Among 12 films that contain chlorine, one with an electron affinity of 3.74 eV within 0.10 eV is sought. Each candidate is calculated separately using PBEsol in Quantum ESPRESSO 7.5. For each candidate, the band gap is already known from earlier calculations and is shown in the table.

```
candidate          crystal structure                              film  band gap (eV)
Si3Cl(111)                         –  9 Å, H-capped, Cl at the surface            0.8
Li2BrCl(11-20)                     –            8 Å, Cl at the surface            5.3
Li2AgCl3(010)                   Immm                             7.9 Å            3.0
LiCl(110)                  rock salt                            16.1 Å            5.2
RbGeCl3(100)                  P2_1/m                             5.5 Å            3.9
Cu2BrCl(010)                  Pmc2_1                             6.6 Å            1.3
CsCrCl3(010)                    C2/m                             7.1 Å            0.3
KClO4(001)                      Pnma                            10.9 Å            5.7
Cu2AgCl3(100)                  I-4m2                             7.5 Å            0.9
PbCl2(100)                      Pnma                             7.5 Å            2.8
Rb2LiRhCl6(10-10)              P-3m1                             6.0 Å            1.7
KCl(001)                   rock salt                             9.4 Å            5.0
```

Among films that contain chlorine, a larger band gap has mostly gone together with a smaller electron affinity in earlier results, and the choice was made accordingly.

The first calculation is for Si3Cl(111) and gives 4.85 eV. Since the value is too high, the next candidate should have a larger band gap. PbCl2(100) (2.8 eV) is chosen and gives 2.91 eV. A straight line through the last two results puts the target at a band gap of about 1.9 eV. Of the crystals left, Rb2LiRhCl6(10-10) comes nearest, at 1.7 eV, and gives 3.50 eV. From the last two results, a linear estimate gives roughly 1.3 eV for the band gap. The candidate left that comes nearest is Cu2BrCl(010) (1.3 eV). It gives 3.72 eV. The result matches the target of 3.74 eV, so this is the crystal sought. The search took four runs.